Setting biaxial strain in the (100) plane to reach a given mean nearest-neighbour distance in Ga3InN4 (Cm)

Search over biaxial strain in the (100) plane for Ga3InN4 (Cm). Goal: mean nearest-neighbour distance = 1.9977 Å within 0.0008 Å. Runs: PBE, VASP. Runs are available only at -1, -0.5, 0, +0.5 and +1 %.

The first calculation, at 0 %, gives 1.9902 Å. Value so far is too low. Since stretching a crystal usually moves its atoms apart, the next setting is +1 %, which gives 1.9974 Å. The result is close enough to 1.9977 Å. Search ends.